## Finding the share of Ga replaced by As at which Sc3Ga3In2N8 (Pm) reaches a set formation energy

Question: which share of Ga replaced by As gives Sc3Ga3In2N8 (Pm) a formation energy of -0.423 eV/atom, within 0.020 eV/atom? It is answered by runs with PBEsol in VASP. Only the following settings are available: 0, 33.3, 66.7 and 100 %.

To begin, 0 % is tried, giving -0.843 eV/atom. Result of the first run: too low, at an extreme setting. That leaves the settings on one side only. Next: 66.7 %, which gives -0.502 eV/atom. Not far enough yet, so the search continues past the last setting to 100 %, with -0.415 eV/atom. Here the result meets the target of -0.423 eV/atom within the tolerance, and the search is finished.